The aim is to find the biaxial strain in the (010) plane at which the in-plane stress of AlGa6InN8 (Pm) equals -1.742 GPa to within 0.400 GPa. I use r2SCAN calculations carried out with the unnamed code. I could only run calculations at -1, -0.5, +0.5 and +1 %, so the answer is restricted to these settings.

The initial run at +1 % gives a value of 3.821 GPa. At this point my result was too high. It is known that more stretching needs more tensile stress, so the next setting I chose was -0.5 %, and it yielded -1.924 GPa.

The result agrees with -1.742 GPa within the tolerance, which concluded the search. In total I made two runs. Interpolated between the runs, the exact value of -1.742 GPa lies at about -0.452 %.